Screening crystals that contain phosphorus for a target longitudinal speed of sound

To find a longitudinal speed of sound of 3.00 km/s, within 0.10 km/s, among 15 crystals that contain phosphorus, we calculate the longitudinal speed of sound of single candidates in turn, with MACE-MPA-0 in MACE 0.3.16. For every candidate the mean atomic mass is known beforehand, and we list it below.

| candidate | structure | mean atomic mass (u) |
|---|---|---|
| Ga12BiSb4AsP6 | Cm | 74.7 |
| Ga3In5Sb4P4 | Pm | 87.1 |
| Al2B2SbP3 | Fmm2 | 36.3 |
| Ga5SbAs2P2 | R3m | 68.2 |
| Ta2Nb2AsP3 | Cm | 89.4 |
| InP | zinc blende | 72.9 |
| In3SbAsP | Pm | 95.4 |
| BaNaCePO6 | F-43m | 42.7 |
| Al5As4P | I-4m2 | 46.6 |
| Ta2NbPN2 | Pm | 85.6 |
| Hg3Sb2P4 | P-43m | 107.7 |
| KScPBr | R3m | 48.7 |
| Ga6P5N | P31m | 48.9 |
| Mg3Si2GeP3N3 | P31m | 28.1 |
| In5As2P2N | R3m | 80.0 |

For crystals that contain phosphorus, earlier results suggest that mean atomic mass and longitudinal speed of sound mostly move in opposite directions. A candidate with a higher mean atomic mass is therefore likely to have a lower longitudinal speed of sound, and we choose accordingly.

We begin with InP, for which the calculation gives 4.86 km/s. The result is above the target. We therefore try Hg3Sb2P4, with a higher mean atomic mass of 107.7 u, and obtain 2.95 km/s. The search is finished, since this crystal comes close enough to 3.00 km/s. It took two runs.